Calculations with PBE, carried out in FLEUR, are used to find the number of layers that brings the band gap of MoS2 (R3m) to 0.98 eV, within 0.04 eV. The geometries used here come from an earlier relaxation with PBE+D3(BJ). The data cover the settings 1, 2, 3 and 4 layers and no others.

The first run, at 4 layers, gives 0.87 eV. Too low a value at the very first setting, which lies at one end of the range, leaves settings on one side only. Of these, 3 layers is tried next and gives 0.98 eV. Here the result is close enough to 0.98 eV to fall within the tolerance, which ends the search.